For GeC (rock salt), the lattice parameter a should reach 4.283 Å, within 0.020 Å. The share of Ge replaced by Si needed is found with r2SCAN+rVV10 in VASP. Calculations are available only at 0, 25, 50, 75 and 100 %.

The first run, at 100 %, gives 4.022 Å.

Too low at the end of the range: the first run leaves only one side to search. Running 50 % next gives 4.203 Å.

A straight line through the last two runs reaches the target at about 28 %. The nearest available setting, 25 %, gives 4.276 Å.

That is close enough to 4.283 Å. The search needed three runs in all.